Target: c-axis product of resistivity and mean free path of Hf2Pd (I4/mmm) equal to 12.66 ×10⁻¹⁶ Ω m², tolerance 0.05 ×10⁻¹⁶ Ω m². Variable: biaxial strain in the (001) plane. Method: PBEsol. Program: Quantum ESPRESSO. Runs are available only at the following settings: -1, -0.5, 0, +0.5 and +1 %.

The initial calculation at 0 % yields 12.24 ×10⁻¹⁶ Ω m². Result too low. To establish the direction, the next run is at -0.5 %: 11.99 ×10⁻¹⁶ Ω m². A straight line through the two most recent results crosses the target at approximately +0.84 %. Calculated at +1 %: 12.64 ×10⁻¹⁶ Ω m². This is within the tolerance, and the search ends.